Using MACE-MPA-0 in MACE, runs at several settings of share of Bi replaced by Y are made until the mean nearest-neighbour distance of BiSe (rock salt) lies within 0.009 Å of 3.070 Å. The setting must be one of 0, 25, 50, 75 and 100 %, as no other runs are possible.

A first calculation at 50 % yields 2.990 Å. Too low so far. A second run at 100 %, needed to see the direction, gives 2.888 Å. From the last two runs, a linear estimate gives about 11 %. Of the settings available, 0 % is nearest: 3.069 Å. This is within the tolerance, so the search ends here.

For reference, here are all the runs in the sequence in which they were made.

```
share replaced (%)  mean nearest-neighbour distance (Å)
50                                                2.990
100                                               2.888
0                                                 3.069
```